**Setting the lattice parameter a of Na2O (antifluorite) through the share of Na replaced by K**

The goal is a lattice parameter a of 6.4637 Å for Na2O (antifluorite), within 0.0400 Å. We look for the share of Na replaced by K that gives it. The runs use PBE in GPAW. Nothing between the listed points is computed. The available settings are 0, 25, 62.5, 87.5 and 100 %.

Start with 87.5 %. The value comes out at 6.3845 Å.

We are below the target. To learn which way to move, we run at 25 %. The result is 5.8761 Å.

The last two runs define a straight line. That line reaches the target around 97 %. So we go to 100 %, which gives 6.4785 Å.

That is close enough to the target. The search took three runs.